**A screen of crystals of space group Pm-3n for a chosen density**

The task is to find, among 8 crystals of space group Pm-3n, a crystal with a density of 7.45 g/cm³, within 0.40 g/cm³. Each candidate is calculated in turn with PBEsol in the unnamed plane-wave code. Here are the candidates together with their known mean atomic mass.

| candidate | mean atomic mass (u) |
|---|---|
| SrPd3O4 | 58.86 |
| V | 50.94 |
| Ru | 101.07 |
| Ta | 180.95 |
| W3O | 141.88 |
| Ir | 192.22 |
| V3Ga | 55.64 |
| Tl | 204.38 |

Earlier results for crystals of space group Pm-3n show that those with a higher mean atomic mass mostly have a higher density. We use this to guide the choice.

First up is SrPd3O4. Its density is 8.00 g/cm³.

With the result above the target, the next choice is V, which has a lower mean atomic mass of 50.94 u. Its result is 6.40 g/cm³.

That is too low, so the next candidate should have a higher mean atomic mass: V3Ga, with 55.64 u. It gives 7.02 g/cm³.

This search ends without a hit. The guiding rule, together with the three runs made, suggests a mean atomic mass somewhere from 55.64 u to 58.86 u, yet every candidate left to try sits outside that range. The nearest value came from V3Ga, at 7.02 g/cm³.